We want to find which of 14 crystals of space group I-42d has a lattice parameter a of 5.9338 Å, within 0.0400 Å. We calculate the lattice parameter a for one candidate at a time with PBEsol in ABINIT.

Each candidate comes with a known mean atomic mass, listed in the table below.

```
candidate	mean atomic mass (u)
ZnSiAs2	60.8
AlCuSe2	62.1
Ga2AsP	61.3
ZnSnSb2	106.9
MgGeP2	39.7
AgGaS2	60.4
AgInTe2	119.5
TiSe2	68.6
LiGaTe2	83.0
GeS2	45.6
GaAlSb2	85.1
SiO2	20.0
GaAgSe2	83.9
MgCdTe2	98.0
```

Earlier results show a trend for crystals of space group I-42d. When their mean atomic mass is higher, their lattice parameter a is mostly larger as well, so I let this guide the choice. The search opens with ZnSnSb2, which gives 6.2702 Å. Since the last value is too high, the next candidate is GaAlSb2, with a lower mean atomic mass of 85.1 u. We obtain 6.1364 Å. The last two results suggest, by a straight line, a mean atomic mass of about 52.1 u for the target. Among the candidates left, GeS2 (45.6 u) is nearest, and its result is 5.5851 Å. We fit a straight line to the last two results and obtain a mean atomic mass of about 70.6 u for the target. The closest remaining candidate, TiSe2 with 68.6 u, gives 5.5820 Å. Against the rule of thumb, TiSe2 takes us further from the target. The mean atomic mass alone does not decide the outcome, and we go on. To raise the result, we look for a crystal with a higher mean atomic mass. GaAgSe2, at 83.9 u, gives 5.9219 Å. This matches 5.9338 Å within the tolerance, so the search ends here after five runs.